The aim is to find the share of Hf replaced by Zr at which Hf3TiS8 (single layer) has a formation energy of −1.493 eV/atom, to within 0.001 eV/atom. Each trial setting is calculated with PBEsol using VASP. Runs are available at 0, 33.3, 66.7 and 100 % and at no other settings.

At 33.3 %, the starting point, the calculation yields −1.510 eV/atom.

This is too low. With a single run we cannot tell which direction to move, so a second run is made at 0 %. It gives −1.519 eV/atom.

Drawing a straight line through the last two points puts the target near 96 %. We run the closest available setting, 100 %, and obtain −1.493 eV/atom.

The result is close enough to the target of −1.493 eV/atom, and no further runs are needed.